The aim is to find, among 11 crystals that contain scandium, one with a formation energy of -2.3030 eV/atom, within 0.0700 eV/atom. Candidates are calculated one after another with HSE06 in VASP.

The table below gives the mean nearest-neighbour distance of every candidate, taken from earlier calculations.

```
candidate,structure,mean nearest-neighbour distance (Å)
ScTaSn2O6,Fm-3m,2.162
ScInAg2S4,I-4,2.488
MgScNO,P4/mmm,2.180
La2ScAlO6,R-3,2.029
ScCuS2,R-3m,2.253
Sc2CuAgS4,I-4,2.409
ScInAg2S4,P2/m,2.417
Sc3AlGa4As8,Pm,2.493
ScAuO2,R-3m,2.061
LiScRhSb,F-43m,2.764
ScAg2SbS4,P2/m,2.669
```

Earlier results for crystals that contain scandium show that those with a larger mean nearest-neighbour distance mostly have a higher formation energy. This guides the choice of the next candidate.

First comes LiScRhSb, with a formation energy of -1.0700 eV/atom. Since the value is too high, ScInAg2S4 (P2/m) is chosen next for its smaller mean nearest-neighbour distance, 2.417 Å. It gives -0.9334 eV/atom. For ScInAg2S4 (P2/m) the value went the wrong way, contrary to the rule of thumb. The mean nearest-neighbour distance alone does not decide the outcome, and the search continues. Since the value is too high, ScAuO2 is chosen next for its smaller mean nearest-neighbour distance, 2.061 Å. It gives -2.3631 eV/atom. This is the crystal the search was aiming for.